# Locating a target bulk modulus among crystals that contain tin

Which of 14 crystals that contain tin has a bulk modulus of 145.8 GPa, within 8.0 GPa? We answer this by calculating candidates one by one with PBEsol in VASP 6.6.1.

Earlier calculations give the mean nearest-neighbour distance for every candidate, as listed in the following table.

```json
[
  {"candidate": "MgSnO3 (cubic perovskite)", "mean nearest-neighbour distance (Å)": 2.16},
  {"candidate": "Rb2SnBr6 (Fm-3m)", "mean nearest-neighbour distance (Å)": 2.87},
  {"candidate": "NiPt2Sn (P4/mmm)", "mean nearest-neighbour distance (Å)": 2.76},
  {"candidate": "SnS2 (I-42d)", "mean nearest-neighbour distance (Å)": 2.41},
  {"candidate": "Mg4TiSnO8 (P2/m)", "mean nearest-neighbour distance (Å)": 2.01},
  {"candidate": "SiGeSn2O8 (Immm)", "mean nearest-neighbour distance (Å)": 1.86},
  {"candidate": "SiGeSn2O8 (Pmmm)", "mean nearest-neighbour distance (Å)": 1.91},
  {"candidate": "GeSnO4 (I4_1md)", "mean nearest-neighbour distance (Å)": 1.91},
  {"candidate": "SiSn5C6 (P31m)", "mean nearest-neighbour distance (Å)": 2.05},
  {"candidate": "MgSnAs2 (I-42d)", "mean nearest-neighbour distance (Å)": 2.62},
  {"candidate": "In2CdSnAs3P (Cm)", "mean nearest-neighbour distance (Å)": 2.57},
  {"candidate": "SrSn (Cmcm)", "mean nearest-neighbour distance (Å)": 3.18},
  {"candidate": "Mg2HfSnO6 (R3)", "mean nearest-neighbour distance (Å)": 2.04},
  {"candidate": "SnPbF4 (P4/mmm)", "mean nearest-neighbour distance (Å)": 2.52}
]
```

Earlier results for crystals that contain tin show that those with a larger mean nearest-neighbour distance mostly have a lower bulk modulus. This guides the choice of the next candidate. A first calculation for SnS2 yields a bulk modulus of 12.3 GPa. Since the result is too low, we move to SiGeSn2O8 (Immm), whose mean nearest-neighbour distance of 1.86 Å is smaller. Its result is 224.9 GPa. Joining the two most recent results by a straight line, the target should lie at a mean nearest-neighbour distance of roughly 2.06 Å. We therefore try SiSn5C6 (2.05 Å) and obtain 147.6 GPa. That settles the search: this crystal is the one that was looked for.